## Adjustment of strain along [001] under uniaxial stress to set the product of resistivity and mean free path of CuAu (P4/mmm)

The product of resistivity and mean free path of CuAu (P4/mmm) was to be brought to 8.88 ×10⁻¹⁶ Ω m², within 0.05 ×10⁻¹⁶ Ω m², by choice of the strain along [001] under uniaxial stress. The runs used PBE in SIESTA. Before these calculations, the structures had been relaxed with PBEsol. Runs were possible only at the following settings: -3, -1.5, 0, +1.5 and +3 %.

A first run at 0 % gave 8.22 ×10⁻¹⁶ Ω m². The result fell short of the target, but a single run gave no direction. A second run at -3 % gave 7.90 ×10⁻¹⁶ Ω m². The wrong way: a run on the other side, at +1.5 %, gave 8.52 ×10⁻¹⁶ Ω m². A linear estimate from the last two runs put the target at about +4.1 %. The run was made at +3 %, the nearest available, and gave 8.87 ×10⁻¹⁶ Ω m². That met the target of 8.88 ×10⁻¹⁶ Ω m² within the tolerance, so the search stopped.